**The shear strain between [1-100] and [0001] at which ZnS (wurtzite) reaches a given minimum direct gap**

Search for the shear strain between [1-100] and [0001] that brings the minimum direct gap of ZnS (wurtzite) to 2.130 eV, within 0.006 eV. The values are calculated with PBEsol in GPAW. Only the following settings are available: 0, +2.25, +4.5 and +6.75 %.

At 0 %, the first run gives 2.155 eV.
A value that is too high at an end setting leaves one direction open. The search takes that direction. +4.5 % gives 2.087 eV.
Draw a straight line through the last two results. It meets the target at roughly +1.7 %. Next run: +2.25 %, giving 2.133 eV.
The target was 2.130 eV. This result is within the tolerance, so the search ends.